**MgZn2O3 (P3m1): density against biaxial strain in the (10-10) plane**

MgZn2O3 (P3m1): vary biaxial strain in the (10-10) plane until the density is 4.59 g/cm³ (tolerance 0.01 g/cm³). Calculated with PET-OMat-S+D3(BJ) using UPET. Runs are available only at -3, -1.5, 0, +1.5 and +3 %.

At 0 %: 4.66 g/cm³.

The result is too high, and stretching a crystal usually lowers its density. That points to +3 %, which was run next and gives 4.53 g/cm³.

Estimate by straight line: +1.6 %. Next run at +1.5 %: 4.59 g/cm³.

That meets the tolerance. No further runs needed.